Which of these 14 crystals that contain aluminium has a density of 5.2 g/cm³, within 0.1 g/cm³? We calculate the density one candidate at a time, using SevenNet-0 in SevenNet.

The table lists the known mean atomic mass of each candidate.

| candidate | structure | mean atomic mass (u) |
|---|---|---|
| La2AlBiO6 | C2/m | 60.98 |
| ScAlCu2O4 | P312 | 32.88 |
| Al4BAs5 | Imm2 | 49.33 |
| LuScAl2O6 | Pmma | 36.99 |
| ScZnAlO4 | R3m | 28.76 |
| YScAlN3 | P3m1 | 33.81 |
| Mn3AlC | Pm-3m | 40.76 |
| AlIn2Sb2P | Cm | 88.52 |
| TiAl2 | P-3m1 | 33.94 |
| AlP | zinc blende | 28.98 |
| Al3CoNiRh | P3m1 | 50.25 |
| Zr2AlC | P6_3/mmc | 55.36 |
| AlMo | P2/m | 61.47 |
| AlGaInP3 | Imm2 | 50.74 |

Guide for the choice: among crystals that contain aluminium, a higher mean atomic mass has mostly come with a higher density in earlier results.

We start with AlGaInP3. Result: 3.7 g/cm³.

Too low. Next is a crystal with a higher mean atomic mass: AlMo, at 61.47 u. It gives 6.4 g/cm³.

A straight line through the last two results puts the target at a mean atomic mass of about 56.70 u. Of those left, Zr2AlC comes nearest (55.36 u). It gives 5.2 g/cm³.

That matches the target of 5.2 g/cm³. This is the crystal sought.